At which pressure does the lattice parameter a of ScN (rock salt) come to 4.4137 Å, within 0.0060 Å? I answered this with PET-OMAD-S calculations in UPET. The available settings are 0, 5, 10, 15 and 20 GPa. No runs are possible between or beyond these values.

The first run, at 0 GPa, gave 4.4662 Å.
The value so far is too high. Since pressure usually shortens the lattice parameters, I moved to 10 GPa, which gave 4.3968 Å.
The target is enclosed by the results at 0 GPa and 10 GPa, so the next run was at 5 GPa. That gave 4.4286 Å.
This search ended without a match. 5 GPa and 10 GPa are next to each other among the available settings, and their results enclose 4.4137 Å, yet both fall outside the tolerance. I record 5 GPa as the closest, with 4.4286 Å. Interpolating linearly between them puts the target at about 7.3 GPa.